Crystals of four elements selected by minimum direct gap

Calculations with TASK in GPAW 26.7.0, carried out for one candidate at a time, are used to find which of 11 crystals of four elements has a minimum direct gap of 2.5 eV within 0.1 eV. Before these calculations, the structures had been relaxed using PBE.

Already known for all candidates is the mean atomic mass, shown in the table below.

```
candidate,structure,mean atomic mass (u)
ZrHfSi2O8,I-4m2,37.8
Li2ZrWO6,R3,38.5
MgCd2Te2S,Imm2,89.4
ZnCdTeSe,I-4m2,96.1
MgZnCdO3,Imm2,41.7
Ba2SrTi3O9,P-3m1,43.3
Ba2SrHf3O9,P-3m1,69.4
Zn2HgSeS2,P3m1,79.1
Zr2HfSiO8,P-4m2,43.1
ZnPbTeSe,R3m,119.8
MgZnCd2Te4,I-4,103.1
```

The choice of candidates rests on a trend seen in earlier results for crystals of four elements, where a higher mean atomic mass mostly comes with a smaller minimum direct gap.

Calculated first, Li2ZrWO6 has a minimum direct gap of 4.0 eV. Since the result is too high, Ba2SrHf3O9 is chosen next for its higher mean atomic mass (69.4 u). Its calculation yields 5.2 eV. Against the expected trend, Ba2SrHf3O9 gives a result further from the target. The mean atomic mass is evidently not the only factor, and the search goes on. A result above the target calls for a crystal with a higher mean atomic mass. The next candidate, MgZnCd2Te4 (103.1 u), gives 2.5 eV. This crystal is therefore the one sought, and the search ends.